The question here is at which biaxial strain in the (100) plane the band gap of PtSnS4 (C2/m) reaches 1.68 eV, within 0.03 eV. We'll answer it with PBE0@PBE calculations in GPAW. The structures themselves were relaxed beforehand with PBE+D3(BJ). We can only run it at -2, -1, 0, +1 and +2 %, so those are the settings to pick from.

At 0 %, the result is 1.84 eV. That's too high, and from one run we can't tell which way to go, so we try -1 %. It gives 1.99 eV. A straight line through the last two runs hits the target at about +1.1 %. The nearest setting we can use is +1 %, which gives 1.69 eV. That lands inside the tolerance around the target of 1.68 eV, so we stop.